### Dependence of the minimum optical phonon frequency of ZrHfO4 (P-4m2) on pressure

At what pressure does the minimum optical phonon frequency of ZrHfO4 (P-4m2) come to 139 cm⁻¹, within 2 cm⁻¹? Calculations with PBEsol in VASP 6.6.1 answer this. The runs are restricted to 0, 4, 8, 12 and 16 GPa.

The search starts at 0 GPa, with 98 cm⁻¹. The next run uses 4 GPa and gives 118 cm⁻¹. It lies on the only remaining side, because the first run, at an extreme setting, was too low. A straight line through the last two runs reaches the target at about 8.2 GPa, and the nearest available setting, 8 GPa, gives 129 cm⁻¹. A linear estimate places the target at about 11.6 GPa. The run at the nearest setting, 12 GPa, yields 135 cm⁻¹. By a straight line through the two latest runs, the target lies at about 14.7 GPa, so 16 GPa is next, giving 140 cm⁻¹. This meets the target within the tolerance and concludes the search.